# Finding a suitable formation energy among crystals that contain barium

One by one, 14 crystals that contain barium are calculated with PBEsol in Quantum ESPRESSO, with the goal of finding a formation energy of -2.4009 eV/atom within 0.1000 eV/atom.

The known mean atomic mass of each candidate is shown below.

| candidate | mean atomic mass (u) |
|---|---|
| Ba2ZrNbO6 (P4/mmm) | 55.5 |
| Ba2AuClO2 (R-3m) | 89.8 |
| Ba2Ca5 (C2/m) | 67.9 |
| Ba3In2O5F2 (I4/mmm) | 63.3 |
| Ba2Sr2P2O (I4/mmm) | 75.4 |
| BaCaTi2O6 (Fm-3m) | 36.9 |
| Ba4ZrHfTi2O12 (I4/mmm) | 55.3 |
| BaSrBi (I4/mmm) | 144.6 |
| BaRu2PbO6 (P4/nbm) | 64.3 |
| Ba2H3NO6 (P-62m) | 32.3 |
| BaSrLa2Cu2B2O10 (P4) | 45.1 |
| BaSi2 (I4_1/amd) | 64.5 |
| BaSrCrO3 (Imm2) | 54.2 |
| Ba2SnPbO6 (I4/m) | 69.7 |

The choice of candidates is guided by earlier results for crystals that contain barium, in which a higher mean atomic mass usually came with a higher formation energy.

We begin with BaSrLa2Cu2B2O10, for which the calculation gives -2.5531 eV/atom.

Being below the target, this result leads us to BaSrCrO3, which has a higher mean atomic mass of 54.2 u. The calculation returns -2.3320 eV/atom.

This crystal is therefore the one being looked for, and the search stops.